Exercise: the density of TaCo2 (cubic Laves) as a function of the strain along [001] under uniaxial stress

Suppose we need TaCo2 (cubic Laves) with a density of 12.61 g/cm³, within 0.01 g/cm³. Which strain along [001] under uniaxial stress achieves this? Calculations with EAM in LAMMPS 22 Jul 2025 will tell. Calculations are available only at the following settings: 0, +1.2, +2.4 and +3.6 %.

At 0 %, the first result is 12.70 g/cm³.

The value so far is too high. Because stretching a crystal usually lowers its density, the next setting should lie on the side this indicates, so we try +2.4 %. It gives 12.61 g/cm³. This is within the tolerance, so the search ends.